To find the pressure that gives ZrTi2VSi4 (Pmm2) a lattice parameter a of 3.569 Å within 0.002 Å, I ran a series of r2SCAN calculations with the unnamed plane-wave code. I could run the calculations only at the following settings: 0, 4, 8 and 16 GPa.

My first calculation was made at 16 GPa and gave 3.540 Å.
It is known that pressure usually shortens the lattice parameters. Because the current value was too low, this pointed to 4 GPa as the next setting, and the run there gave 3.570 Å.
This falls within the tolerance, and the search was complete.